## Finding a crystal with the wanted density among crystals that contain tungsten

We look for a crystal with a density of 9.47 g/cm³, give or take 0.50 g/cm³, among 13 crystals that contain tungsten. The density is computed for one candidate after another, with r2SCAN in VASP. The mean atomic mass of each candidate is known beforehand and is shown below.

```
candidate	mean atomic mass (u)
TiRuWN3 (Pm)	62.5
NbW (Fd-3m)	138.4
Ti3VW2N6 (Amm2)	53.9
HfAl2WN4 (P3m1)	59.0
WSO6 (P4mm)	39.0
Nb2WMo2 (Fmm2)	112.3
WSi3O8 (Immm)	33.0
Ti2TaW3 (P3m1)	138.0
TaW6 (C2/m)	183.4
WS (WC type)	108.0
NbAlRhW (P4mm)	101.7
Ta3W5 (Pmmm)	182.8
Mg6WSO12 (R-3)	27.7
```

For crystals that contain tungsten, earlier calculations suggest that the mean atomic mass and the density tend to rise together: a higher mean atomic mass mostly means a higher density. That guides which candidate to try. Our first calculation is for WSO6 and gives 5.37 g/cm³. Too low a value calls for a higher mean atomic mass. The candidate NbAlRhW, with 101.7 u, is calculated next and gives 10.88 g/cm³. The value lies above the target, and TiRuWN3, whose mean atomic mass of 62.5 u is lower, is tried next. The result is 10.17 g/cm³. Being too high, this points towards a lower mean atomic mass. The candidate Ti3VW2N6, with a mean atomic mass of 53.9 u, gives 9.36 g/cm³. That fits the target of 9.47 g/cm³, so this crystal is the answer.